The question is this. At which pressure does the volume per atom of MoSi2 (I4/mmm) reach 13.21 Å³, within 0.03 Å³? We answer it with calculations using PET-OMat-S in UPET 0.3.1. The choice is restricted. Runs are possible at 0, 3, 6 and 12 GPa, and not at values in between.

We start at 0 GPa. The result is 13.56 Å³. Here the result is too high. Since pressure lowers the volume per atom, we can tell where to look rather than guess. The next run uses 3 GPa, and it yields 13.37 Å³. A linear estimate from the last two runs puts the target at about 5.5 GPa. The closest setting we can use is 6 GPa, and it gives 13.19 Å³. The result lies within the tolerance, so no further runs are needed.